For GaN (wurtzite) I look for the biaxial strain in the (11-20) plane that brings the density to 5.84 g/cm³, give or take 0.03 g/cm³, using PBE+D3(BJ) in VASP. The settings available to me are -3, -1.5, 0, +1.5 and +3 %, and no others.

I start at 0 %, which gives 6.04 g/cm³.

Stretching a crystal usually lowers its density. With the current value too high, that points me to +3 %, and the run there gives 5.78 g/cm³.

The target is bracketed by 0 % and +3 %. Next run at +1.5 %: 5.91 g/cm³.

Search finished with no setting inside the tolerance. +1.5 % and +3 % sit next to each other and their results enclose 5.84 g/cm³. The better of the two is +3 %, giving 5.78 g/cm³. A straight line through both results crosses 5.84 g/cm³ at about +2.3 %.